# The density of crystals with the rock-salt structure and the search for a wanted value

The task is to find one of 9 crystals with the rock-salt structure whose density is 7.16 g/cm³, within 0.30 g/cm³. The density is obtained from calculations with RPBE in Quantum ESPRESSO, made for a single candidate at a time.

For guidance we have the mean atomic mass of each candidate, which is known in advance and given in the following table.

```
candidate,mean atomic mass (u)
LuS,103.52
MgS,28.18
HfC,95.25
HfN,96.25
TiN,30.94
NbN,53.46
NbC,52.46
TaC,96.48
CdO,64.20
```

In earlier results for crystals with the rock-salt structure, the mean atomic mass and the density have mostly risen together, so that a higher mean atomic mass points to a higher density. This serves as a guide for the search.

A first calculation, for TaC, gives 14.15 g/cm³.

The value is above the target, and the next candidate is therefore NbC, whose mean atomic mass of 52.46 u is lower. Its result is 7.66 g/cm³.

Being too high, this points towards a lower mean atomic mass. The candidate TiN, with a mean atomic mass of 30.94 u, gives 5.28 g/cm³.

With the value of 7.66 g/cm³ for NbC as the nearest result, the search has reached its end. What has been computed so far, read together with the rule that shaped the search, requires a mean atomic mass between 30.94 u and 52.46 u. Among the candidates still untried, none has a mean atomic mass in that range.